For Ga3InSbAs3 (Cm) I wanted the strain along [001] under uniaxial stress at which the mean nearest-neighbour distance reaches 2.5086 Å, within 0.0008 Å. I searched for it with r2SCAN calculations in VASP. The available settings are 0, +1.5, +3 and +4.5 %. No runs are possible between or beyond these values.

I started at 0 %, which gave 2.5030 Å. The value so far is too low. Since stretching a crystal usually moves its atoms apart, I moved to +3 %, which gave 2.5138 Å. The last two runs put the target at about +1.6 % on a straight line. At +1.5 %, the nearest available setting, I got 2.5081 Å. Since this lies within the tolerance, no further runs were needed. The search took three runs in total.